This section describes a search among 13 crystals that contain boron for a density of 1.9 g/cm³ (tolerance 0.2 g/cm³). Candidates were calculated sequentially with PET-MAD-S 1.6 in UPET 0.3.1.

For all candidates, the mean atomic mass is available beforehand, as listed below.

```
candidate          mean atomic mass (u)
Sc3BN4 (R-3m)                      25.2
AgBO2 (I-42d)                      37.7
Ni6Si2B (P-62m)                    46.6
LuB2 (P6/mmm)                      65.5
Al2B3P5 (R3m)                      24.1
SrBIF4 (F-43m)                     43.0
Mg2B (rutile)                      19.8
BSb (zinc blende)                  66.3
B3SbAs2 (Cc)                       50.7
In2B3N5 (C2)                       33.2
Ga5BAs2N4 (P3m1)                   47.1
VGe2B (P3m1)                       51.8
Sc2Al3BN6 (Cm)                     22.1
```

Among crystals that contain boron, a higher mean atomic mass has in earlier results mostly gone with a higher density. The selection of candidates was guided accordingly. The first candidate is VGe2B, for which the density comes out at 5.7 g/cm³. Since the result is too high, a candidate with a lower mean atomic mass was selected, namely Al2B3P5 (24.1 u), which gives 2.7 g/cm³. The value lies above the target. The next candidate, Mg2B, has a lower mean atomic mass of 19.8 u and yields 1.8 g/cm³. The search thus ends with this crystal, whose value agrees with the target of 1.9 g/cm³ within the tolerance.